# Solving for thickness of a film with (110) faces: the surface energy of HfN (rock salt)

For HfN (rock salt), we search for the thickness of a film with (110) faces at which the surface energy equals 2.712 J/m² within 0.002 J/m². All runs use PBE in VASP. The set of possible settings consists of 4.8, 6.4, 8 and 9.6 Å and nothing in between.

The search begins at 4.8 Å, which gives 2.767 J/m².

We start at the end of the available settings, and the value comes out too high. The remaining settings all lie on one side, so we take 8 Å next and find 2.706 J/m².

The runs at 4.8 Å and 8 Å bracket the target. We try 6.4 Å in between and obtain 2.711 J/m².

That is close enough to the target 2.712 J/m², and the search ends. It takes three runs in total.

The following table collects the runs in the sequence in which they are carried out.

| thickness (Å) | surface energy (J/m²) |
|---|---|
| 4.8 | 2.767 |
| 8 | 2.706 |
| 6.4 | 2.711 |